Using PBEsol in VASP, we search for the share of S replaced by Se at which the electronic permittivity of CuAg2C3S3N3 (Cm) lies within 0.006 of 4.192. We are restricted to the settings 0, 33.3, 66.7 and 100 %, and no other runs can be performed.

Starting at 100 %, we find 4.299.

With the first setting taken from one end of the range, the value it gives is too high, and so the search can only continue in one direction. Moving on to 33.3 %, we obtain 4.194. This falls within the tolerance, and with it the search ends after two runs in all.